## Target lattice parameter a of ZnGa2SiO6 (P-6m2) and the corresponding pressure

A lattice parameter a of 3.138 Å, within 0.001 Å, was sought for ZnGa2SiO6 (P-6m2) by varying the pressure. All runs were performed with rev-vdW-DF2 in VASP 6.6.1. The settings available for the runs are limited to 0, 2, 4 and 8 GPa.

At 0 GPa, the first calculation yielded 3.150 Å. Because pressure usually shortens the lattice parameters, a value that is too high indicates on which side the next setting should lie. Accordingly, 2 GPa was tried, with a result of 3.144 Å. By a linear estimate, the target is reached at about 4.0 GPa. The run at the nearest setting, 4 GPa, yielded 3.138 Å. The value agrees with the target of 3.138 Å within the tolerance, and the search was therefore stopped after three runs.